## Strain along [001] under uniaxial stress required for a target density in ZnSiN2 (Pna2_1)

The aim is the strain along [001] under uniaxial stress at which ZnSiN2 (Pna2_1) has a density of 5.077 g/cm³, within 0.004 g/cm³. Runs with LDA in VASP 6.6.1 are used to find it. Runs are available only at -3, -2, -1 and 0 %.

Starting at 0 % gives a value of 5.022 g/cm³.

So far the value was too low. The next setting, -2 %, lies on the side indicated by the fact that stretching a crystal usually lowers its density. Its result was 5.079 g/cm³.

This lies within the tolerance of the target, so the search ends.